A minimum direct gap of 4.50 eV is wanted, within 0.10 eV. The candidates are 11 crystals of three elements. Each is calculated in turn, with PBE0@PBE in GPAW 26.7.0. The crystal structures were relaxed beforehand with r2SCAN+D3(BJ). This is a different method. The table below gives the known mean atomic mass of every candidate.

\begin{tabular}{lr}
\hline
candidate & mean atomic mass (u) \\
\hline
ZrIN (Pmmn) & 77.4 \\
ZrHf3Se8 (C2/m) & 104.9 \\
SbAsI6 (R3) & 119.8 \\
ZnSn2O3 (Cmm2) & 58.5 \\
AlBN2 (Pmm2) & 16.5 \\
Ga5InTe6 (Cm) & 102.4 \\
AlHO2 (Cmc2\_1) & 15.0 \\
TeH2O4 (P2\_12\_12\_1) & 27.7 \\
AuBiF4 (Cmmm) & 80.3 \\
Ga2TeSe (Cm) & 86.5 \\
AuBiCl4 (Cmmm) & 91.3 \\
\hline
\end{tabular}

For crystals of three elements, earlier results indicate that a higher mean atomic mass mostly goes with a smaller minimum direct gap. The candidates are chosen with this in mind.

1. A first calculation is made for SbAsI6. It gives 3.32 eV.
2. This is too low. So a crystal with a lower mean atomic mass is taken next: AuBiCl4, with 91.3 u. It gives 2.73 eV.
3. The result for AuBiCl4 moved away from the target. This goes against the rule of thumb. So the mean atomic mass is not all that counts. The search is continued. Since the value is too low, the next choice is ZnSn2O3, whose mean atomic mass of 58.5 u is lower. It yields 2.53 eV.
4. The rule of thumb fails for ZnSn2O3. Its result lies further from the target. The mean atomic mass alone is not enough. The search proceeds. With the result too low, the search moves to AlBN2, whose mean atomic mass is 16.5 u, a lower value. It yields 4.54 eV.

The search ends with AlBN2. Its result, 4.54 eV, meets the target of 4.50 eV. The total is four runs.